Calculations with LDA in SIESTA are used to find the biaxial strain in the (001) plane at which the density of Y2Mg3As4 (P-43m) comes to 3.61 g/cm³, allowing a deviation of 0.01 g/cm³. The available settings are restricted to -0.75, 0, +0.75 and +1.5 %, and no intermediate values can be computed.

The first run, at 0 %, gives 3.64 g/cm³.

The next run uses +0.75 % and gives 3.61 g/cm³. This setting was chosen because the value so far was too high, and stretching a crystal usually lowers its density. The result is thus close enough to the target, and the search is complete after two runs.